Finding a target density of states near the Fermi level among crystals of space group P4/mmm

The task is to find, among 14 crystals of space group P4/mmm, one whose density of states near the Fermi level is 0.87 states/eV per atom within 0.03 states/eV per atom. The density of states near the Fermi level comes from rSCAN calculations in GPAW, run for one candidate at a time. The crystal structures were relaxed with PBEsol beforehand, and these calculations use those geometries.

Here is the mean atomic mass for all candidates, which was known beforehand.

| candidate | mean atomic mass (u) |
|---|---|
| Ga2Cu | 68 |
| ZrZn2In | 84 |
| NiCu5 | 63 |
| MnFe2Co | 56 |
| ZnAg | 87 |
| CuRu | 82 |
| FeNiPt2 | 126 |
| ZrZn2Ga | 73 |
| FeAuPt2 | 161 |
| TaNbC2 | 74 |
| IrRu | 147 |
| ZrZn2Al | 62 |
| NbWSi4 | 65 |
| MgInHC | 38 |

The choice follows a trend seen in earlier results for crystals of space group P4/mmm: those with a higher mean atomic mass mostly have a higher density of states near the Fermi level as well.

The first candidate is Ga2Cu, with a density of states near the Fermi level of 0.23 states/eV per atom.

The last result lies below the target. Going to a higher mean atomic mass, the choice is IrRu with 147 u, giving 0.87 states/eV per atom.

That matches the target within the tolerance, so the search stops with this crystal.